This record asks which of 8 sheets that contain phosphorus has an electron affinity of 4.09 eV, to within 0.03 eV. The electron affinity is calculated for one candidate at a time with r2SCAN+rVV10 in VASP. Previous calculations supply the mean nearest-neighbour distance of each candidate, shown in the table that follows.

| candidate | form | mean nearest-neighbour distance (Å) |
|---|---|---|
| MnPS3 | 2 layers | 2.1425 |
| BP | single layer | 1.8469 |
| MgSnP2S6 | single layer | 2.1785 |
| PbPTe3 | 2 layers | 2.5772 |
| CoPS3 | 2 layers | 2.1517 |
| AgBiP2Se6 | 2 layers | 2.3270 |
| CrPS4 | single layer | 2.0986 |
| SnPS3 | 2 layers | 2.2012 |

Earlier results for sheets that contain phosphorus show that those with a larger mean nearest-neighbour distance mostly have a smaller electron affinity, and this guided the choice of candidates.

Starting with BP, the calculated electron affinity is 4.16 eV. With the result too high, the next choice is MnPS3, which has a larger mean nearest-neighbour distance (2.1425 Å). The calculation gives 4.89 eV. MnPS3 did not follow the expected tendency and moved away from the target, so mean nearest-neighbour distance is only a partial guide. Further candidates follow. As the result exceeds the target, the next candidate has a larger mean nearest-neighbour distance. PbPTe3 (2.5772 Å) yields 4.08 eV. This crystal meets the target within the tolerance, and the search finished after three runs.